## Dependence of the density of Rh (fcc) on the pressure

The question here is which pressure gives Rh (fcc) a density of 12.418 g/cm³, within 0.020 g/cm³. It is answered by a series of CHGNet 0.3.0 calculations in the chgnet package. Calculations are available only at the settings 0, 2.5, 5, 7.5 and 10 GPa.

The search begins at 0 GPa, where the result is 12.006 g/cm³.

It is established that pressure raises the density. Since the value so far is too low, the search moved to 5 GPa, where the calculation gave 12.235 g/cm³.

From the last two runs, a linear estimate puts the target at roughly 9.0 GPa. At 10 GPa, the nearest setting available, the result is 12.430 g/cm³.

This is close enough to the target of 12.418 g/cm³, and the search stops.